Runs with PBE in VASP are used to find the biaxial strain in the (001) plane that brings the volume per atom of HfTiO4 (Pnc2) to 11.785 Å³, within 0.030 Å³. The choice is limited to -2.4, -1.2, 0, +1.2 and +2.4 %, since runs are possible only there.

At 0 %, the first run gives 11.513 Å³. So far the result is too low, and stretching a crystal usually gives it more volume. The search therefore continues with +1.2 %, giving 11.647 Å³. The last two runs, joined by a straight line, point to about +2.4 %. At +2.4 %, the nearest available setting, the value is 11.790 Å³. This meets the target of 11.785 Å³ within the tolerance after three runs.